The target is a mean nearest-neighbour distance of 2.3075 Å for Si7Ge (R3m). A deviation of up to 0.0030 Å is acceptable. We change the biaxial strain in the (0001) plane and calculate with Tersoff in LAMMPS 22 Jul 2025. Only the following settings can be chosen for a run: -4.5, -3, -1.5 and 0 %.

The first run is at 0 %. It gives 2.3567 Å. The current value is too high. Here the physics helps, since stretching a crystal usually moves its atoms apart. The next setting is therefore -1.5 %. It gives 2.3413 Å. A linear estimate from the last two runs points to about -4.8 %. We cannot use that exact value. The closest setting is -4.5 %, and it gives 2.3066 Å. The result is close enough to the target of 2.3075 Å. We can stop the search now.